**On the biaxial strain in the (111) plane required for a chosen density of states near the Fermi level in CeN (rock salt)**

At which biaxial strain in the (111) plane does the density of states near the Fermi level of CeN (rock salt) reach 1.24 states/eV per atom, within 0.01 states/eV per atom? Calculations with PBEsol in VASP 6.6.1 are used to find out. Calculations are available only at -1, -0.5, 0, +0.5 and +1 %.

The first run, at +1 %, gives 1.26 states/eV per atom.
A value too high at the extreme setting leaves settings on one side only. Of these, +0.5 % comes next. Its result is 1.24 states/eV per atom.
The search ends here, after two runs. The result is within the tolerance.